## Adjusting share of Ag replaced by Cu to reach a target formation energy in InAgS2 (Ama2)

Calculations at the PBEsol level in VASP are used here to find at which share of Ag replaced by Cu the formation energy of InAgS2 (Ama2) equals -0.422 eV/atom, within 0.005 eV/atom. Runs are possible only at the following settings: 0, 25, 50, 75 and 100 %.

A first run at 100 % comes out at -0.478 eV/atom. Too low at the extreme setting means the remaining settings are all on one side. The next run uses 50 % and returns -0.421 eV/atom. That is close enough to -0.422 eV/atom, and the search stops after two runs. For exactly -0.422 eV/atom, the interpolated setting is about 50.9 %.